**Screening crystals that contain strontium by elastic constant C12**

Using VASP with PBEsol, we calculate the elastic constant C12 of 11 crystals that contain strontium, one at a time, looking for a value of 109.59 GPa within 3.00 GPa. Earlier calculations have already provided the formation energy for all the candidates, which are listed here.

| candidate | formation energy (eV/atom) |
|---|---|
| BaSrHfGeO6 (F-43m) | -2.95 |
| SrNi2O6 (P-31m) | -1.10 |
| SrMgSe2 (R-3m) | -1.62 |
| Sr2ScTaO6 (P4/mmm) | -3.24 |
| SrMgTi2O6 (Fm-3m) | -2.95 |
| SrMg2Sb2 (P-3m1) | -0.76 |
| Sr2TaGaO6 (Fm-3m) | -2.88 |
| SrAl2C2 (P-3m1) | -0.13 |
| SrMoO3 (cubic perovskite) | -2.54 |
| SrAlSn (P6_3/mmc) | -0.48 |
| SrCd2Si2 (I4/mmm) | -0.25 |

In earlier results for crystals that contain strontium, crystals with a higher formation energy have usually had a lower elastic constant C12. The search makes use of this trend.

Our first candidate, SrAlSn, gives 29.95 GPa.

The result is below the target, so we move to a crystal with a lower formation energy. We choose BaSrHfGeO6 (-2.95 eV/atom), which gives 111.59 GPa.

This is the crystal we were looking for, so the search stops here.